**On the strain along [100] under uniaxial stress required for a given mean nearest-neighbour distance of Pt2Si (I4/mmm)**

For Pt2Si (I4/mmm), the strain along [100] under uniaxial stress is sought at which the mean nearest-neighbour distance comes to 2.4459 Å, within 0.0010 Å. Each run is a calculation with PBEsol in CP2K. The set of settings at which calculations were possible is limited to 0, +1.2, +2.4 and +3.6 %.

At 0 %, the initial run yields 2.4717 Å. A value that is too high at an extreme setting leaves only one direction open. Accordingly, +1.2 % was examined next, and it gave 2.4629 Å. A linear estimate from the last two runs places the target near +3.5 %. The closest setting that can be used is +3.6 %, and there the value is 2.4460 Å. Since this agrees with the target of 2.4459 Å to within the tolerance, the search concludes after three runs.